At what thickness of a hydrogen-capped film with (10-10) faces does SiC (wurtzite) reach a band gap of 3.86 eV, within 0.04 eV? To find out, I run calculations with r2SCAN+D4 in VASP 6.6.1. These calculations start from structures relaxed earlier with r2SCAN. Runs are possible only at the following settings: 5.3, 8, 10.7 and 13.3 Å.

The run at 8 Å comes out at 3.37 eV. The result lies below the target, and the direction is not yet known. A run at 13.3 Å gives 2.99 eV.

The direction was wrong. On the other side, at 5.3 Å, the value is 3.86 eV. That is close enough to the target of 3.86 eV, and the search stops after three runs.